A mean nearest-neighbour distance target and a screen of crystals of space group R3m

The question is which of 12 crystals of space group R3m has a mean nearest-neighbour distance of 2.03 Å, within 0.04 Å. The mean nearest-neighbour distance is calculated with rev-vdW-DF2 in VASP 6.6.1, one candidate at a time.

The mean atomic mass is already known for every candidate, as listed below.

| candidate | mean atomic mass (u) |
|---|---|
| Cd4SnSeS4 | 77.56 |
| CdSnTeS | 97.69 |
| Pt8TeSe7 | 140.06 |
| In2GeTe4 | 116.10 |
| Si3Sn2C5 | 38.17 |
| Ge2Sn3C9 | 43.53 |
| ZnSnN2 | 53.03 |
| TiVC | 36.94 |
| Si4Ge2SnC3 | 41.23 |
| Bi3SbTe6 | 151.43 |
| HfSi4Ge4C | 59.34 |
| ZrPbSeC | 97.35 |

Earlier results for crystals of space group R3m show that those with a higher mean atomic mass mostly have a larger mean nearest-neighbour distance, which helps guide the choice.

I began with Cd4SnSeS4 and got a mean nearest-neighbour distance of 2.76 Å. Too high. Moving to a lower mean atomic mass, the next candidate is TiVC at 36.94 u, giving 2.04 Å. It falls within the tolerance, so the crystal has been found.